## The biaxial strain in the (100) plane at which CuW (P4/nmm) reaches a target volume per atom

We sought the biaxial strain in the (100) plane at which the volume per atom of CuW (P4/nmm) reaches 14.303 Å³, within 0.020 Å³, using PET-MAD-S 1.6 calculations in UPET. Calculations are available only at -1.6, -0.8, 0, +0.8 and +1.6 %.

A first calculation at +0.8 % yielded 14.207 Å³. So far the result is too low. It is known that stretching a crystal usually gives it more volume. The search therefore moves to +1.6 %. There the value is 14.307 Å³. This lies within the tolerance of the target value. No further runs are needed.